Take TiFe2Sn (Heusler). We change its biaxial strain in the (001) plane until the mean nearest-neighbour distance is 2.6205 Å, within 0.0004 Å. The calculations are CHGNet 0.3.0, done in the chgnet package. There are runs at -1, -0.5, 0, +0.5 and +1 %. Those are the only settings we can use.

The search begins at 0 %, which gives 2.6182 Å. The value came out too low. What we know is that stretching a crystal usually moves its atoms apart. So +0.5 % is the sensible next step. It gives 2.6203 Å. This is close enough to 2.6205 Å. We are done, after two runs.